The target is a maximum zone-centre phonon frequency without LO shift of 707.3 cm⁻¹, with a tolerance of 20.0 cm⁻¹, among 9 crystals that contain aluminium. Each candidate is calculated separately with PET-MAD-S 1.6 in UPET.

The table lists the bulk modulus for each candidate, as obtained in earlier calculations.

\begin{tabular}{lrr}
\hline
candidate & structure & bulk modulus (GPa) \\
\hline
AlGaIn4Sb6 & P3m1 & 44.9 \\
Al3AsP2 & Imm2 & 75.1 \\
Y2AlGe2Sn & C2/m & 73.2 \\
Ti3Al2RuN2 & P3m1 & 143.0 \\
ScAl2InN4 & I-4 & 171.3 \\
AlGa2In3Sb6 & P3m1 & 45.7 \\
ScAl5N6 & P3m1 & 183.9 \\
AlGaAu & half-Heusler & 98.2 \\
LaAl3Pd & I4mm & 76.7 \\
\hline
\end{tabular}

Among crystals that contain aluminium, a higher bulk modulus has mostly gone with a higher maximum zone-centre phonon frequency without LO shift in earlier results, so the next candidate is chosen accordingly.

I started with Ti3Al2RuN2 and got a maximum zone-centre phonon frequency without LO shift of 596.3 cm⁻¹. The result is below the target, so I moved to a crystal with a higher bulk modulus, namely ScAl2InN4 at 171.3 GPa. It gives 704.3 cm⁻¹. This is close enough to 707.3 cm⁻¹, and the search ends here after two runs.